The strain along [001] under uniaxial stress is varied until the calculated density of Zr3Hf2Ti2N7 (C2/m) comes within 0.01 g/cm³ of 9.01 g/cm³. All runs use PBEsol in VASP. Results may be obtained at -3, -2, -1 and 0 %, but not at intermediate or other settings.

The search begins at 0 %, where the result is 8.87 g/cm³. At this stage the result was too low. It is known that stretching a crystal usually lowers its density. Accordingly, the search moved to -1 %, where the calculated value was 8.91 g/cm³. A straight line through the last two runs reaches the target at about -3.5 %. The nearest available setting, -3 %, gives 9.01 g/cm³. This result lies within the tolerance, and the search ended.